### Search over biaxial strain in the (001) plane for a target mean nearest-neighbour distance of ZnSn3O4 (Pmm2)

At which biaxial strain in the (001) plane does the mean nearest-neighbour distance of ZnSn3O4 (Pmm2) reach 2.138 Å, within 0.001 Å? PBE+D3(BJ) calculations in VASP answer this. No setting other than 0, +1, +2 and +3 % can be run.

We start at 0 % and obtain 2.124 Å. The value so far is too low. Since stretching a crystal usually moves its atoms apart, the next setting is +1 %, which gives 2.131 Å. A straight line through the last two results points to roughly +2.0 %. We take +2 %, the nearest setting available, and get 2.138 Å. The result is close enough to 2.138 Å, and the search ends here.

Table of the runs described above, in the order made:

<table>
<tr><th>strain (%)</th><th>mean nearest-neighbour distance (Å)</th></tr>
<tr><td>0</td><td>2.124</td></tr>
<tr><td>1</td><td>2.131</td></tr>
<tr><td>2</td><td>2.138</td></tr>
</table>